**Matching a wanted Young's modulus within a set of crystals that contain arsenic**

Here we have 8 crystals that contain arsenic. We want one whose Young's modulus is 96 GPa, give or take 3 GPa. The runs use PET-OMAD-S in UPET 0.3.1, one candidate at a time.

We already have the mean nearest-neighbour distance for all candidates from earlier calculations. They are listed below.

| candidate | structure | mean nearest-neighbour distance (Å) |
|---|---|---|
| Zn4InAs3 | P4/mmm | 2.63 |
| YMg2AsC | P4mm | 2.36 |
| Ga3AsP2 | P3m1 | 2.37 |
| CdAs | NiAs type | 2.82 |
| Al2Ga4As3P2N | C2 | 2.22 |
| Ga3As2N | I-4m2 | 2.24 |
| Ca6AsPCl6 | P4/mmm | 2.81 |
| ZnHgAsBr | R3m | 2.53 |

We choose the next candidate with a rule from earlier results. For crystals that contain arsenic, the Young's modulus is mostly lower when the mean nearest-neighbour distance is larger.

1. Our first choice is YMg2AsC. The calculated Young's modulus is 128 GPa.
2. This is too high. So we pick a crystal with a larger mean nearest-neighbour distance: ZnHgAsBr, with 2.53 Å. It gives 35 GPa.
3. A linear estimate through the two most recent results gives a mean nearest-neighbour distance of about 2.42 Å. Of the candidates still available, Ga3AsP2 lies nearest at 2.37 Å, and its result is 107 GPa.

No crystal was found. The wanted mean nearest-neighbour distance lies between 2.37 Å and 2.53 Å, judging by the results and the rule that guided the search. The untried candidates all fall outside this range. The closest was Ga3AsP2, with 107 GPa.